The goal is a volume per atom of 11.19 Å³, within 0.02 Å³, for TaNbO4 (Cmmm). The setting to adjust is the pressure, and each run uses AM05 in SIESTA 5.4.2. You may choose from 0, 4, 8 and 12 GPa, and no other settings are possible.

The search begins at 0 GPa, which gives 11.68 Å³. So far the result is too high, and it is known that pressure lowers the volume per atom. The search therefore continues with 8 GPa and obtains 11.35 Å³. Drawing a straight line through the last two results gives an estimate of about 11.9 GPa. We run at 12 GPa, the nearest available setting, and get 11.20 Å³. This result lies within the tolerance, and the search ends here.

All the runs from this section are collected in the following table, in the order they were carried out.

| pressure (GPa) | volume per atom (Å³) |
|---|---|
| 0 | 11.68 |
| 8 | 11.35 |
| 12 | 11.20 |